We want the thickness of a film with (11-20) faces at which the mean nearest-neighbour distance of Zn2SeS (P3m1) reaches 2.3468 Å, within 0.0020 Å. PBE calculations in GPAW 26.7.0 answer this. The runs exist for 3.9, 5.9, 7.9 and 9.9 Å, and for no other settings.

The first run, at 3.9 Å, gives 2.3035 Å. With the first run placed at the extreme end of the range and its result too low, the search could only move in one direction. 5.9 Å was therefore tried next, giving 2.3329 Å. The last step goes the right way but not far enough. We move on to 9.9 Å. It gives 2.3469 Å. This meets the target of 2.3468 Å. The search ends.